**Screening crystals that contain zinc by formation energy**

I am looking for a crystal among 10 crystals that contain zinc whose formation energy is -1.7411 eV/atom, within 0.0700 eV/atom. Each candidate is calculated in turn with PBEsol in Quantum ESPRESSO.

The mean nearest-neighbour distance of each candidate is known from earlier calculations and is listed below.

| candidate | structure | mean nearest-neighbour distance (Å) |
|---|---|---|
| MgZn3Hg2Te6 | Cm | 2.6872 |
| Zn3BeS4 | P3m1 | 2.2334 |
| ZnCo2S4 | spinel | 2.2417 |
| CaZn3O4 | Pm-3m | 2.2020 |
| TiZnNi3SiO8 | R3m | 1.8265 |
| Mg2ZnCdSe2S2 | Cmm2 | 2.4259 |
| ZnNiAg | P-62m | 2.4620 |
| HfZnGeSnO6 | R3 | 2.0561 |
| MgZn2Ag | Heusler | 2.7309 |
| Zn2In2O5 | P6_3/mmc | 2.0109 |

Earlier results for crystals that contain zinc show that those with a larger mean nearest-neighbour distance mostly have a higher formation energy. This guides the choice of the next candidate.

1. I start with HfZnGeSnO6, which gives -1.9911 eV/atom.
2. Too low, so I pick CaZn3O4, whose mean nearest-neighbour distance is larger at 2.2020 Å. Its result is -1.7083 eV/atom.

With this, the crystal that meets the target of -1.7411 eV/atom is found, and the search ends.